Among 11 crystals that contain lithium, the search looks for a band gap of 9.523 eV, within 0.400 eV. Each candidate is calculated in turn with TASK in GPAW. The structures used here were relaxed with PBE in advance. The candidates and their known mean atomic masses:

<table>
<tr><th>candidate</th><th>mean atomic mass (u)</th></tr>
<tr><td>Na2LiSc3S6 (P2/m)</td><td>31.68</td></tr>
<tr><td>LiCl (rock salt)</td><td>21.20</td></tr>
<tr><td>Li2BrCl (R-3m)</td><td>32.31</td></tr>
<tr><td>Li4ClF3 (Pm-3m)</td><td>15.03</td></tr>
<tr><td>Li4Cl3F (Pm-3m)</td><td>19.14</td></tr>
<tr><td>Li2ClF (P4/mmm)</td><td>17.08</td></tr>
<tr><td>LiH (rock salt)</td><td>3.97</td></tr>
<tr><td>Li2SbH2Cl (Pm)</td><td>28.85</td></tr>
<tr><td>LiF (rock salt)</td><td>12.97</td></tr>
<tr><td>Li2ZrWO6 (R3)</td><td>38.49</td></tr>
<tr><td>Cs2LiYCl6 (Fm-3m)</td><td>57.44</td></tr>
</table>

Earlier results show a pattern for crystals that contain lithium. Those with a higher mean atomic mass mostly have a smaller band gap, which guides the next pick.

First: Cs2LiYCl6, with a band gap of 6.539 eV. The result falls short, so the search moves to a lower mean atomic mass: Li2ZrWO6 (38.49 u) yields 3.964 eV. This runs against the rule of thumb: Li2ZrWO6 lands further from the target. Mean atomic mass is not the only factor. To bring the value up, Li2ClF follows, whose mean atomic mass of 17.08 u is lower. Result: 9.562 eV. This is the crystal the search was for, and no further candidate is checked.